Finding the biaxial strain in its plane at which As4Se3S3 (single layer) reaches a target mean nearest-neighbour distance

We sought the biaxial strain in its plane at which the mean nearest-neighbour distance of As4Se3S3 (single layer) reaches 2.433 Å, within 0.001 Å, using PBE calculations in GPAW. Only the settings -1, 0, +1 and +2 % are accessible in the present set of runs.

At 0 %, the initial calculation yields 2.423 Å. At this stage the result was too low. It is known that stretching a crystal usually moves its atoms apart, so +2 % was chosen next, giving 2.433 Å. This lies within the tolerance, and the search for 2.433 Å ended after two runs.